Finding a crystal with a given density among crystals that contain nitrogen

Which of 14 crystals that contain nitrogen has a density of 4.40 g/cm³, within 0.20 g/cm³? We calculate the density for one candidate at a time, with PET-MAD-S 1.6+D3(BJ) in UPET. Each candidate comes with a known mean atomic mass, listed below.

| candidate | structure | mean atomic mass (u) |
|---|---|---|
| Si3Ge3N8 | P-6 | 29.59 |
| Ba2Zr2N3F3 | P-4m2 | 55.61 |
| ScInN2 | R3m | 46.95 |
| InB7N8 | Imm2 | 18.91 |
| Ga3AlN4 | Amm2 | 36.52 |
| Sr2InSbN4 | C2/m | 58.48 |
| Ga3In2N5 | C2 | 50.88 |
| Hf3Si3N8 | R-3m | 52.27 |
| SrCa2PN | P4/mmm | 42.55 |
| Sc3Al4InN8 | R-3m | 29.35 |
| In7P6N | Imm2 | 71.69 |
| TiNF | half-Heusler | 26.96 |
| AlGaB2N4 | Amm2 | 21.79 |
| Al6Ga2P7N | Cm | 33.26 |

We draw on earlier results for crystals that contain nitrogen. In these, a higher mean atomic mass mostly means a higher density. That steers the choice. The search begins with TiNF, at a density of 4.62 g/cm³. This is too high. So we pick a crystal with a lower mean atomic mass: AlGaB2N4, with 21.79 u. It gives 4.45 g/cm³. This crystal fits the target of 4.40 g/cm³. We end the search here.